For V3Pb (P6_3/mmc), the density depends on the biaxial strain in the (0001) plane. This search finds the biaxial strain in the (0001) plane that gives a density of 9.421 g/cm³, within 0.010 g/cm³. The calculations are done with PBEsol in Quantum ESPRESSO 7.5. Calculations are restricted to the settings -1, -0.5, 0, +0.5 and +1 %.

The starting setting is 0 %. The calculated value there is 9.546 g/cm³. The current value is too high. It is known that stretching a crystal usually lowers its density. The search therefore moves to +0.5 %, which gives 9.486 g/cm³. A straight line through the last two runs reaches the target at about +1.04 %. The nearest available setting is +1 %. The run at +1 % gives 9.425 g/cm³. This value lies within the tolerance. The search is complete after three runs.